Tuning the band gap of SiC (wurtzite) by thickness of a hydrogen-capped film with (11-20) faces

We search for the thickness of a hydrogen-capped film with (11-20) faces that brings the band gap of SiC (wurtzite) to 4.1 eV. The tolerance is 0.1 eV. All runs use r2SCAN in VASP. The runs are limited to 4.6, 6.2, 7.7 and 9.2 Å.

The first run, at 7.7 Å, gives 3.5 eV. The value is below the target. The direction is not yet known, so a second run follows at 4.6 Å. It gives 4.1 eV. The tolerance is met, so the search ends. It took two runs in total.